The question addressed by these LDA calculations in Quantum ESPRESSO is at which pressure the density of BaSe (rock salt) equals 5.24 g/cm³, within a tolerance of 0.03 g/cm³. Only the settings 0, 1.5, 3 and 6 GPa were available for the runs.

The first run, at 3 GPa, gives 5.57 g/cm³.

At this point the result is too high. It is known that pressure raises the density. This points the search toward 1.5 GPa, where the value is 5.42 g/cm³.

From the last two runs, a linear estimate puts the target at about -0.3 GPa. The closest setting available is 0 GPa, and there the result is 5.25 g/cm³.

That value is close enough to the target of 5.24 g/cm³, and no further runs are needed.